The question is at which biaxial strain in the (110) plane the minimum direct gap of C (Ia-3) reaches 2.58 eV, within 0.01 eV. I answered it with r2SCAN calculations in VASP. We can only run the calculations at -2.4, -1.2, 0, +1.2 and +2.4 %.

Run one, at 0 %: 2.68 eV. This is above the target, and the direction is not yet known. A second run at +1.2 % gives 2.70 eV.

The last step went the wrong way, so the next run is at -1.2 %, on the other side. It gives 2.58 eV. That is within the tolerance of the target, so the search ends here.